## Dependence of the band gap of GeS (Pnma) on number of layers

At which number of layers does the band gap of GeS (Pnma) reach 2.478 eV, within 0.020 eV? GLLB-SC calculations in GPAW are used to find out. The geometries come from a prior relaxation with rVV10. Runs are available only at 1, 2, 3 and 4 layers.

Run 1 at 2 layers: 2.702 eV.

The value exceeds the target. With a single point the direction is unknown, so the next run is at 1 layer, giving 2.913 eV.

The step went the wrong way. At 3 layers, on the other side, the result is 2.561 eV.

The last step went the right way but not far enough, so the next run is at 4 layers. It gives 2.490 eV.

The value falls inside the tolerance, and the search ends here.